Here we search for the biaxial strain in its plane that gives In2SeS (single layer) a mean nearest-neighbour distance of 2.6316 Å, within 0.0020 Å. Each run is a calculation with PET-OMat-S in UPET. Only the settings -1.2, 0, +1.2 and +2.4 % can be used for the runs, so we have to pick from this list.

The first run, at 0 %, gives 2.6196 Å.

Our result is too low, so we need to move the setting. We know that stretching a crystal usually moves its atoms apart. That points us to +1.2 %, which gives 2.6321 Å.

That is close enough to the target of 2.6316 Å, so the search stops here after two runs.